Tuning the film height of GeSb2Te3Se (single layer) by biaxial strain in its plane

Calculations (PBEsol, VASP) are used to find at which biaxial strain in its plane the film height of GeSb2Te3Se (single layer) equals 10.72 Å, to within 0.01 Å. No settings other than -0.5, 0, +0.5 and +1 % can be run.

The search begins at +0.5 %, which gives 10.77 Å. Above target. To learn the direction, +1 % is tried next: 10.72 Å. The value is within the tolerance, and the search was stopped here, after two runs.